The aim is to find the share of N replaced by P at which BN (zinc blende) attains a Young's modulus of 479 GPa (tolerance 30 GPa). Calculations with PBEsol in VASP are used to answer this. The runs were restricted to 0, 25, 50, 75 and 100 %, and no other settings can be evaluated.

The run at 75 % returns 422 GPa. This is too low. As a single run does not show which direction to take, a second run is made at 100 %. It gives 371 GPa. A straight line through the last two runs reaches the target at about 47 %. The nearest available setting, 50 %, gives 493 GPa. This lies within the tolerance, and the search ends here.